## Biaxial strain in the (001) plane required for a target in-plane stress in Li4ZrTiSi2O10 (P4mm)

For Li4ZrTiSi2O10 (P4mm), runs with PBEsol in Quantum ESPRESSO 7.5 were used to locate the biaxial strain in the (001) plane that gives an in-plane stress of 3.685 GPa ± 0.400 GPa. The search is restricted to the computed settings, namely -2.4, -1.2, +1.2 and +2.4 %.

The first run, at −1.2 %, gives −2.337 GPa.

As more stretching needs more tensile stress, and the value obtained so far was too low, the search continued with +2.4 %. The result was 4.491 GPa.

Since the target falls between the values at −1.2 % and +2.4 %, +1.2 % is chosen next, yielding 2.257 GPa.

Between the adjacent settings +1.2 % and +2.4 % the result passes 3.685 GPa, but neither setting gives a value within the tolerance. The best available is +2.4 %, which gives 4.491 GPa. Interpolating linearly between the two suggests that the target would be reached near +2.0 %.